We wish to identify which of 9 crystals of two elements comes within 0.300 g/cm³ of a density of 9.986 g/cm³. Each candidate is calculated separately in SIESTA with AM05.

Before we begin, we collect the known values of mean atomic mass for all candidates in a table.

```
candidate,structure,mean atomic mass (u)
W5Mo3,R32,151
InAs,wurtzite,95
VTe,Cmcm,89
InAg5,P-62m,109
InAg3,Cu3Au type,110
MgS,P6_3mc,28
ZrRu2,P6_3/mmc,98
SrLa,CsCl type,113
Nb2O5,I4/mmm,38
```

It helps to know a trend seen in earlier results for crystals of two elements: a higher mean atomic mass usually comes with a higher density. We rely on this trend when picking candidates.

1. Our starting candidate is Nb2O5, whose density is found to be 3.344 g/cm³.
2. The result falls short of the target. Following the rule of thumb, we move to a higher mean atomic mass and calculate ZrRu2, whose mean atomic mass is 98 u. The result is 10.120 g/cm³.

This is the crystal we were looking for, and the search ends here after two runs.